### Searching crystals of three elements for a target mean nearest-neighbour distance

Looking among 11 crystals of three elements for a mean nearest-neighbour distance of 2.05 Å within 0.03 Å. Mean nearest-neighbour distance is calculated for one candidate at a time, with PET-OMat-S in UPET.

Each candidate with its known mean atomic mass:

| candidate | structure | mean atomic mass (u) |
|---|---|---|
| HfVSi | half-Heusler | 86 |
| Cs2SnBr6 | Fm-3m | 96 |
| In6Sb5As | Cm | 114 |
| HgPb3Te4 | Pm-3m | 167 |
| MnFeGe | P6_3/mmc | 61 |
| CdNi3N | Pm-3m | 60 |
| AlIn3Ni2 | Cmmm | 81 |
| HfTi3N4 | Cmmm | 47 |
| Ga3PN2 | Cmc2_1 | 45 |
| TiNbS4 | Cmmm | 45 |
| Mn3Ga4Ni9 | P4/mmm | 61 |

Among crystals of three elements, a higher mean atomic mass has mostly gone with a larger mean nearest-neighbour distance in earlier results. The choice follows this.

First candidate: AlIn3Ni2, mean nearest-neighbour distance 2.57 Å. To bring the result down, Ga3PN2 was tried, having a lower mean atomic mass of 45 u. It gives 2.05 Å. It is within tolerance, so this is the crystal sought.